A search among crystals that contain oxygen for a given density

It is asked which of 15 crystals that contain oxygen has a density of 5.993 g/cm³, within 0.100 g/cm³. The density is calculated with r2SCAN in the unnamed code for one candidate at a time. The mean atomic mass of each candidate is already known and is listed in the table below.

```
candidate  structure  mean atomic mass (u)
Sc6Ga2O        Fm-3m                  47.2
SrLaZr2O6      I-42m                  50.5
ZrHf2O6        P-3m1                  60.5
ZrHfSn2O6        R3m                  60.3
Li8SnO6       P6_3cm                  18.0
W2S3O3          C2/m                  64.0
BaCaTi2O6       Amm2                  36.9
Ce3ZrO8        Pm-3m                  53.3
La2YTi3O9     P4/mmm                  43.6
Li2NbBiO6         R3                  41.2
InCu7O4         C2/m                  52.0
YScO3         Pmn2_1                  36.4
CaGeCO          P3m1                  35.2
Sn2CO6            C2                  38.4
BaCaSn2O6     P4/mmm                  51.1
```

The choice is guided by a trend seen in earlier results for crystals that contain oxygen: among them, a higher mean atomic mass mostly goes with a higher density. A value of 4.229 g/cm³ results for Sc6Ga2O, the first candidate. A crystal with a higher mean atomic mass is needed because the last value is too low. The choice falls on ZrHf2O6 (mean atomic mass 60.5 u), which gives 9.253 g/cm³. A linear estimate from the last two results puts the target at a mean atomic mass of about 51.9 u. The closest remaining candidate is InCu7O4 (52.0 u), for which 6.104 g/cm³ is obtained. If the last two results are joined by a straight line, the target corresponds to a mean atomic mass of about 51.7 u. Among the remaining crystals, BaCaSn2O6, at 51.1 u, lies nearest. It yields 6.277 g/cm³. For BaCaSn2O6, the result departs from the target instead of approaching it. The mean atomic mass therefore cannot be the sole guide, and the search goes on. A crystal with a lower mean atomic mass is needed because the last value is too high. The choice falls on SrLaZr2O6 (mean atomic mass 50.5 u), which gives 6.005 g/cm³. The target of 5.993 g/cm³ is met within the tolerance, and the search among the crystals ends here.